## Searching crystals of space group R3m for a given minimum direct gap

Our goal is to find, among 11 crystals of space group R3m, a crystal with a minimum direct gap of 1.74 eV, to within 0.08 eV. The minimum direct gap is calculated with optB86b-vdW in VASP 6.6.1, one candidate at a time. These calculations use structures that were relaxed with a different method, PBE+D3(BJ).

The mean atomic mass is known for each crystal on the list:

```
candidate,mean atomic mass (u)
MoS2,53.36
MoSeS,68.99
MoSe2,84.63
BiSbTe2S,123.60
WSeS,98.29
RbNaI2O8,40.85
YBiSe2S,97.58
RbNaBr2O8,33.02
RbNaCl2O8,25.61
BiSbTeSe2,123.26
Ga2TeSe,86.50
```

To choose the next candidate, we lean on earlier results for crystals of space group R3m, which show that those with a higher mean atomic mass mostly have a smaller minimum direct gap.

First up is BiSbTeSe2, with a minimum direct gap of 0.34 eV.

With the value below the target, MoSe2 is tried next for its lower mean atomic mass of 84.63 u. The result is 1.54 eV.

As the result falls short of the target, MoSeS, with a lower mean atomic mass of 68.99 u, is calculated next and gives 1.65 eV.

If we draw a straight line through the last two points, the target sits near a mean atomic mass of 56.19 u. The nearest remaining candidate is MoS2, at 53.36 u, which gives 1.78 eV.

So this crystal is the one we wanted, and we are done.